## Screening crystals that contain bromine for a target band gap

Using rev-vdW-DF2 in VASP 6.6.1, I calculate the band gap of 8 crystals that contain bromine one at a time until one reaches 3.063 eV within 0.100 eV. The crystal structures used here had been relaxed beforehand with r2SCAN. The table below lists the mean atomic mass of each candidate, which is already known.

```
candidate	structure	mean atomic mass (u)
Cd2AsBr	P-6m2	94.91
Cs2HgPBr6	P4/mmm	97.68
CsAg2BrCl2	Cmcm	83.24
Au4Br2N3Cl	C2	102.52
CsKGe2Br6	Pm	79.67
Cs2AuPBr6	P4/mmm	97.32
CsAg2Br3	Cmcm	98.06
WPb3BrClO5	Cmcm	90.98
```

Earlier results for crystals that contain bromine show that those with a higher mean atomic mass mostly have a smaller value of band gap. I use this to choose the next candidate.

1. For Cs2HgPBr6, the first candidate, the band gap comes out as 0.000 eV.
2. That is too low, so I take a crystal with a lower mean atomic mass next: CsAg2BrCl2, whose mean atomic mass is 83.24 u. It gives 2.092 eV.
3. Since this falls short, the next candidate should have a lower mean atomic mass. I choose CsKGe2Br6, at 79.67 u, and get 3.024 eV.

With this crystal the search is complete after three runs.